I am looking for the pressure at which the density of NaMo6Se8 (R-3) comes to 7.07 g/cm³ (within 0.04 g/cm³), using PBEsol in SIESTA. For this question I am limited to the settings 0, 2, 4 and 8 GPa, and I cannot place runs between them.

My first calculation was at 0 GPa. The result is 6.65 g/cm³.

The value so far was too low. Since pressure raises the density, I moved to 4 GPa, on the side this points to, and obtained 7.07 g/cm³. This meets the target within the tolerance, so I concluded the search after two runs.